In this example, the question is at which biaxial strain in the (0001) plane the volume per atom of Hf2AlW2C3 (P-3m1) reaches 13.45 Å³, within 0.05 Å³. To answer it, we run calculations with r2SCAN in VASP 6.6.1. Keep in mind that runs can only be done at the following settings: -3, -1.5, 0, +1.5 and +3 %.

Starting at 0 %, the result is 13.21 Å³. So far the value is too low. Since stretching a crystal usually gives it more volume, the next setting should lie on the side this points to, so we try +1.5 %. It gives 13.48 Å³. Here the result matches the target of 13.45 Å³ within the tolerance, and the search ends.